A target in-plane stress of 2.903 GPa for NiSe (NiAs type), within 0.300 GPa, is approached by varying the biaxial strain in the (11-20) plane, with each run computed using LDA in GPAW 26.7.0. The accessible settings were limited to -2, -1, +1 and +2 %, and no intermediate values were considered.

A value of 1.635 GPa results from the initial calculation at +1 %. +2 % was tried next, because the value so far was too low and more stretching needs more tensile stress. It gave 3.113 GPa. With 3.113 GPa at +2 %, the target is reached. In total, two runs were required.